Aim: find the pressure at which MgGaAgPt (F-43m) has a Fermi velocity of 10.4 ×10⁵ m/s, within 0.1 ×10⁵ m/s. Calculations with optB88-vdW in CP2K. Settings that can be run are limited to 0, 2, 4 and 8 GPa.

At 0 GPa the first run gives 9.7 ×10⁵ m/s. The starting setting was the end of the available range, and its value was too low. The search can move in one direction only. Next: 2 GPa, giving 9.9 ×10⁵ m/s.

A linear estimate gives about 7.0 GPa. Run at 8 GPa, nearest possible: 10.4 ×10⁵ m/s. That meets the target 10.4 ×10⁵ m/s within tolerance. Search stopped after three runs.